## Minimum direct gap of ZnSnP2 (I-42d) as a function of biaxial strain in the (110) plane

For ZnSnP2 (I-42d), the biaxial strain in the (110) plane is to be found at which the minimum direct gap equals 1.559 eV to within 0.020 eV. The question is answered by calculations with HSE06, using VASP. No settings other than 0, +1, +2 and +3 % were considered in the calculations.

The first run, at 0 %, gives 1.727 eV. The extreme setting used first gave too high a value. Consequently, only the settings on one side were left to be tried, and the run with +1 % followed, yielding 1.566 eV. This value lies within the tolerance, so the search was concluded after two runs.